## Which of the crystals that contain selenium has the minimum direct gap we want

Among 15 crystals that contain selenium, we want the one that reaches a minimum direct gap of 2.672 eV, within 0.080 eV. We compute the minimum direct gap with PBE0 in PySCF, one crystal after another. We don't relax the structures in these runs. That step uses PBE+D3(BJ), a different method, and happens first. We already know the mean atomic mass of every candidate, so we list it here:

```
candidate,structure,mean atomic mass (u)
TaInSe2S2,Pm,86.3
ZrSe2,CdI2 type,83.1
Al4Se3S,P3m1,47.1
MoSeS,P6_3mc,69.0
Ga4TeSe2S,P3m1,74.6
W2Se3S,P3m1,106.1
Al4TeSe2S,P3m1,53.2
Bi2Se3,R-3m,131.0
ZrSeS,P3m1,67.4
Mo2TeSe3,P3m1,92.7
W2SeS3,P3m1,90.5
SiSeS,P3m1,46.4
TaSbSe5,Pm,99.7
Ga4TeSeS2,P3m1,68.7
In4Te2SeS,P3m1,103.2
```

We lean on a trend from earlier results. In crystals that contain selenium, the ones with a higher mean atomic mass mostly show a smaller minimum direct gap, and that tells us where to look. The first candidate is Al4Se3S, which gives 3.800 eV. The result is above the target, so we go for a higher mean atomic mass. With Ga4TeSe2S, at 74.6 u, we get 1.915 eV. If we draw a straight line through the last two points, the target sits near a mean atomic mass of 63.6 u. The closest remaining candidate is ZrSeS, at 67.4 u, and it gives 2.645 eV. That is the one we want, so we stop the search after three runs.